The aim is to find which of 11 crystals with the zinc-blende structure has a band gap of 4.4 eV, within 0.1 eV. The band gap is calculated with AM05 in SIESTA, one candidate at a time.

The table lists the mean nearest-neighbour distance of the candidates, taken from earlier calculations.

<table>
<tr><th>candidate</th><th>mean nearest-neighbour distance (Å)</th></tr>
<tr><td>SiC</td><td>1.893</td></tr>
<tr><td>AlSb</td><td>2.682</td></tr>
<tr><td>CuBr</td><td>2.450</td></tr>
<tr><td>MnSe</td><td>2.540</td></tr>
<tr><td>GeSn</td><td>2.670</td></tr>
<tr><td>BN</td><td>1.565</td></tr>
<tr><td>GaSb</td><td>2.668</td></tr>
<tr><td>TiGe</td><td>2.501</td></tr>
<tr><td>AlP</td><td>2.379</td></tr>
<tr><td>GePb</td><td>2.765</td></tr>
<tr><td>BAs</td><td>2.079</td></tr>
</table>

The choice is guided by earlier results for crystals with the zinc-blende structure: where the mean nearest-neighbour distance is larger, the band gap is mostly smaller.

The band gap of GeSn, the first candidate, comes out as 0.0 eV. Too low, so we move to a smaller mean nearest-neighbour distance: BN, with 1.565 Å, gives 4.4 eV. With the target of 4.4 eV met within tolerance, this crystal ends the search. In total, two runs were made.